The target is a volume per atom of 13.32 Å³ (within 0.01 Å³) for HfCo5NiGe6 (Cmm2). Calculations with SevenNet-l3i5 in SevenNet locate the required strain along [100] under uniaxial stress. Within this study, simulations are restricted to 0, +0.75, +1.5 and +2.25 %.

Starting from 0 %, the result is 13.28 Å³.
At this stage the result is too low. It is known that stretching a crystal usually gives it more volume. The search therefore moves to +0.75 %, which yields 13.32 Å³.
This value is within the tolerance, and the search stops here after two runs.